The question is which of 16 crystals of space group P-4m2 that contain selenium has a band gap of 1.9 eV within 0.1 eV. To answer it, we calculate the band gap with PBE in FLEUR, taking the candidates one by one. The geometries entering these calculations come from a prior relaxation with PBEsol.

We already know the mean atomic mass of all the candidates, and it is given in the following table.

| candidate | mean atomic mass (u) |
|---|---|
| ZnCdSe2 | 83.93 |
| Cd2TeSe | 107.85 |
| Be4Te3Se | 62.23 |
| Cd4Te3Se | 113.93 |
| Mg4Te3Se | 69.87 |
| Cd2SeS | 83.96 |
| Cd6SeS5 | 76.14 |
| Be2TeSe | 56.15 |
| HgCdSe2 | 117.74 |
| Hg6SeS5 | 120.23 |
| Zn2SeO | 56.43 |
| Hg2SeS | 128.05 |
| Hg2TeSe | 151.94 |
| Hf2SiGeSe2 | 102.61 |
| Ca4Te3Se | 77.76 |
| Hg4Te3Se | 158.02 |

For crystals of space group P-4m2 that contain selenium, earlier results suggest that the mean atomic mass and the band gap tend to move in opposite directions: a higher mean atomic mass mostly comes with a smaller band gap. This helps us choose among the candidates.

The search opens with HgCdSe2, whose calculated band gap is 0.0 eV.

To raise the result, a candidate with a lower mean atomic mass is selected: Zn2SeO (56.43 u), giving 0.0 eV.

Since the value is too low, the search turns to a lower mean atomic mass, choosing Be2TeSe (56.15 u). It gives 1.8 eV.

The result lies close enough to the target of 1.9 eV, and this crystal is therefore the one sought.